At what biaxial strain in the (001) plane would the volume per atom of ZrN (rock salt) reach 11.81 Å³, within 0.06 Å³? Calculations with r2SCAN in the unnamed plane-wave code were used to find out. Only a fixed set of settings was available for the simulations: -3, -1.5, 0, +1.5 and +3 %.

A first calculation at 0 % yielded 12.06 Å³. The value so far was too high. Since stretching a crystal usually gives it more volume, the next run used -1.5 %, which gave 11.78 Å³. This result fell within the tolerance, so no further runs were needed. In all, the search took two runs. Interpolated from the runs, the setting for exactly 11.81 Å³ came out at about -1.34 %.